The task is to find the share of Ta replaced by Nb at which the formation energy of Ta2O5 (Pbam) reaches -3.0177 eV/atom, within 0.0060 eV/atom. Calculations with LDA in VASP 6.6.1 answer it. Only 0, 25, 50, 75 and 100 % can be used. Other settings are not available for runs.

First run: at 75 %, the value is -2.9607 eV/atom. That is too high. The direction is not yet known. A second run goes at 50 %. It gives -2.9906 eV/atom. The last two runs suggest, on a straight line, a setting of about 27 %. The nearest available one is 25 %. At 25 %, the value is -3.0215 eV/atom. The target is met. The search ends here, after three runs.